Runs with PET-OMat-S+D3(BJ) in UPET 0.3.1 were carried out on AlInSn2O6 (R3) to find the biaxial strain in the (0001) plane that gives a mean nearest-neighbour distance of 2.0165 Å, within 0.0009 Å. The runs are limited to -1, -0.5, 0, +0.5 and +1 %, and no other settings can be calculated.

A first run was made at +1 %, giving 2.0241 Å. With the value so far being too high, the search is moved towards 0 %, because stretching a crystal usually moves its atoms apart. This run gives 2.0143 Å. Since the target falls between the values at 0 % and +1 %, a run at +0.5 %, between the two, was made and gave 2.0190 Å. No available setting meets the tolerance. The results for the neighbouring settings 0 % and +0.5 % enclose the target of 2.0165 Å, and the closer of the two is obtained with 0 %, at 2.0143 Å. Linear interpolation between them places the target at about +0.23 %.

A summary of all runs is given below, arranged in the order of their execution.

| strain (%) | mean nearest-neighbour distance (Å) |
|---|---|
| 1 | 2.0241 |
| 0 | 2.0143 |
| 0.5 | 2.0190 |